Target: a density of 6.465 g/cm³ for NbVBC (R3m), give or take 0.005 g/cm³. The setting to find is the strain along [0001] under uniaxial stress. Calculations are done with PBE in SIESTA. The available settings are 0, +1, +2 and +3 %. There are no runs at any other setting.

The first calculation, at 0 %, yields 6.498 g/cm³. We know that stretching a crystal usually lowers its density. With the current value too high, that points to +1 %, and the run there gives 6.468 g/cm³. That is within the tolerance, so the search stops here.